LDA calculations in SIESTA are used to find the share of W replaced by Fe that gives CoNiW2 (Pmmm) a density of 13.153 g/cm³. A result within 0.200 g/cm³ counts as a match. The settings that can be computed are 0, 25, 50 and 75 %.

The first calculation is done at 75 %. It gives 11.368 g/cm³. An extreme setting was tried first. The value it gave was too low. Only one direction is left open. With 25 %, the value is 14.617 g/cm³. The last two points, joined by a straight line, meet the target at about 48 %. The closest setting on offer is 50 %. There the value is 13.237 g/cm³. The result meets the target within the tolerance. No further runs are needed.